The question here is which of 12 crystals that contain tantalum has a shear modulus of 63 GPa, within 5 GPa. We calculate the shear modulus one candidate at a time with PET-OMat-S+D3(BJ) in UPET. The table below lists the formation energy for each candidate, taken from earlier calculations.

| candidate | formation energy (eV/atom) |
|---|---|
| TaBiBr8 (P2/m) | -1.035 |
| TaNbSb2 (C2) | -0.083 |
| TaCu3Te3Se (R3m) | -0.231 |
| ScTaCl8 (P2) | -1.900 |
| TaNbP2 (C2) | -1.035 |
| TaIrS4 (Pmn2_1) | -0.894 |
| YTaBr5Cl3 (P1) | -1.700 |
| TaNb2N3 (Cm) | -1.236 |
| YTaCl8 (P2) | -1.958 |
| TaNbBr5Cl3 (P1) | -1.309 |
| TaGaCl8 (P2) | -1.529 |
| TaCu3SeS3 (R3m) | -0.571 |

Earlier results for crystals that contain tantalum show that those with a higher formation energy mostly have a higher shear modulus, and we use this to guide the choice.

We begin with TaCu3SeS3. The calculation gives 27 GPa.

As the result falls short of the target, TaCu3Te3Se, with a higher formation energy of -0.231 eV/atom, is calculated next and gives 24 GPa.

With TaCu3Te3Se we actually got further from the target, which the rule of thumb didn't predict. Clearly the formation energy doesn't decide everything. With the value below the target, TaNbSb2 is tried next for its higher formation energy of -0.083 eV/atom. The result is 66 GPa.

So this crystal is the one we wanted, and we are done.